It is to be found which of 11 crystals of space group Cmc2_1 reaches a minimum direct gap of 1.686 eV to within 0.100 eV. For this, rev-vdW-DF2 calculations in Quantum ESPRESSO 7.5 are run on one candidate at a time. The mean atomic mass of each candidate is already known and is listed below.

\begin{tabular}{lr}
\hline
candidate & mean atomic mass (u) \\
\hline
GeSnO2 & 56 \\
ZnSnO2 & 54 \\
HgBr2 & 120 \\
IF3 & 46 \\
ScHO2 & 19 \\
BrF3 & 34 \\
Sn2SbS2I3 & 100 \\
HBr & 40 \\
HfGeTe4 & 127 \\
ClF3 & 23 \\
AsN & 44 \\
\hline
\end{tabular}

Earlier results for crystals of space group Cmc2_1 show that those with a higher mean atomic mass mostly have a smaller minimum direct gap. This trend is used to guide the choice of candidates. A first calculation was made for ZnSnO2, giving 1.305 eV. The value is too low. The search moves to a lower mean atomic mass. For AsN, with 44 u, the result is 1.700 eV. This crystal is therefore taken to be the one sought, and the search is concluded after two runs.